The aim was to find the biaxial strain in the (001) plane at which the volume per atom of Ba2TaSnO6 (P4/mmm) reached 14.96 Å³, within 0.05 Å³. Calculations with PBEsol in the unnamed code were used. Runs were possible only at 0, +1.5, +3 and +4.5 %.

At 0 %, the first run gave 13.90 Å³. It is known that stretching a crystal usually gives it more volume. Because the current value was too low, +1.5 % was chosen next. It gave 14.22 Å³. A linear estimate from the last two runs put the target near +5.0 %. The run at +4.5 %, the closest setting available, gave 14.98 Å³. The result fell inside the tolerance, so no further runs were made. The search took three runs.